For Ga4SeS3 (single layer), the strain along the line at right angles to a shortest lattice vector under uniaxial stress is sought at which the mean nearest-neighbour distance equals 2.3368 Å within a tolerance of 0.0008 Å. The calculations are done with PBEsol in VASP. Only the settings -1.6, -0.8, 0, +0.8 and +1.6 % are available for the runs.

Starting at 0 %, the calculation gives 2.3481 Å. The current value is too high. It is known that stretching a crystal usually moves its atoms apart, so the search continues with -1.6 %, which yields 2.3368 Å. This result is acceptable within the tolerance, which ends the search.